The question is which of 9 crystals of space group Cm has a minimum direct gap of 1.36 eV, within 0.10 eV. I calculate the minimum direct gap for one candidate at a time with PBEsol in Quantum ESPRESSO.

From earlier calculations I already have the volume per atom for every candidate:

| candidate | volume per atom (Å³) |
|---|---|
| Sc3AlIn3N7 | 11.4 |
| Si5Ge | 21.9 |
| Al2Ga3BN6 | 10.1 |
| Ga4AsP3 | 20.7 |
| GaAl3N4 | 10.7 |
| AlGaInAs3 | 24.5 |
| Li7AgO4 | 9.2 |
| Y3AlO6 | 13.9 |
| Cd5PbSe3S3 | 27.7 |

Guide for the search: among crystals of space group Cm, earlier results show that a larger volume per atom mostly comes with a smaller minimum direct gap.

My first calculation is for Al2Ga3BN6. It gives 2.98 eV. The value is above the target. I move to Ga4AsP3, whose volume per atom is larger (20.7 Å³), and obtain 1.32 eV. That matches the target of 1.36 eV within the tolerance, and I stop after two runs.